We looked for the biaxial strain in the (0001) plane at which the strain normal to the plane of TaNbC2 (R-3m) comes to −2.05 %, allowing a tolerance of 0.20 %. Each run used r2SCAN+D3(BJ) in the unnamed code. Calculations are available only at the following settings: -3, -1.5, +1.5 and +3 %.

The first run, at +1.5 %, gives −1.05 %. The value so far is too high. Since a crystal that is stretched in a plane usually gets thinner across it, the next setting to try is +3 %, which gives −2.05 %. This is within the tolerance of the target, so the search stops here after two runs.